**Screening crystals of two elements for a given density of states near the Fermi level**

Among 9 crystals of two elements, one is sought whose density of states near the Fermi level equals 1.2 states/eV per atom within 0.1 states/eV per atom. Each candidate is calculated in turn with vdW-DF-cx in Quantum ESPRESSO 7.5. The atomic positions and cell shapes were optimized in advance with another method, r2SCAN.

For all candidates, the mean atomic mass is available in advance, as shown below.

\begin{tabular}{lr}
\hline
candidate & mean atomic mass (u) \\
\hline
ScTa5 (P-62m) & 158.28 \\
TiRu (CsCl type) & 74.47 \\
CdTe (rock salt) & 120.00 \\
Ge3C (P2\_1/m) & 57.48 \\
YS (rock salt) & 60.48 \\
NiCu3 (Cmmm) & 62.33 \\
NbPt (R-3m) & 143.99 \\
La3Tl (Cu3Au type) & 155.28 \\
NiRu3 (Pmm2) & 90.48 \\
\hline
\end{tabular}

The choice is guided by earlier results for crystals of two elements, in which a higher mean atomic mass was mostly accompanied by a higher density of states near the Fermi level.

For the first candidate, YS, the calculated density of states near the Fermi level is 0.5 states/eV per atom. The result lies below the target, so the search turns to CdTe, whose mean atomic mass of 120.00 u is higher. Its calculated value is 0.5 states/eV per atom. Because the last result is too low, the search moves to a crystal with a higher mean atomic mass, namely ScTa5 (158.28 u). The result is 1.2 states/eV per atom. The search is complete: ScTa5 gives 1.2 states/eV per atom, close enough to 1.2 states/eV per atom, after three runs.